Si5Ge (I-4m2): adjusting biaxial strain in the (001) plane to reach a wanted density

The question is at which biaxial strain in the (001) plane the density of Si5Ge (I-4m2) reaches 2.86 g/cm³, to within 0.01 g/cm³. We answer it by calculation with PBE in GPAW. It is worth stating the constraint explicitly: the only settings available for runs are -2.25, -1.5, -0.75 and 0 %.

A first run at 0 % yields 2.81 g/cm³. The value so far is too low. Since stretching a crystal usually lowers its density, the next setting should lie on the side this indicates, and so we take -0.75 %, which gives 2.83 g/cm³.

The last step went the right way but not far enough, so we go on to -2.25 %. This gives 2.89 g/cm³. Treating the last two runs as lying on a straight line, the target falls at about -1.50 %. At -1.5 %, the nearest available setting, we find 2.86 g/cm³. With this the target of 2.86 g/cm³ is reached within the tolerance, and the search ends after four runs.